For TiB2 (P6/mmm), we seek the pressure at which the elastic constant C13 comes to 123.55 GPa within 1.00 GPa, using PBEsol calculations in VASP. Calculations are available only at 0, 2.5, 5 and 7.5 GPa, so the answer must be chosen from these settings.

The first run, at 0 GPa, gives 109.85 GPa.

The value from the first run, made at a limiting setting, falls below the target. The search therefore continues on the only side left, where 5 GPa gives 123.94 GPa.

The target of 123.55 GPa is thereby reached within the tolerance, after two runs in total.

By interpolation, a value of precisely 123.55 GPa is expected near 4.86 GPa.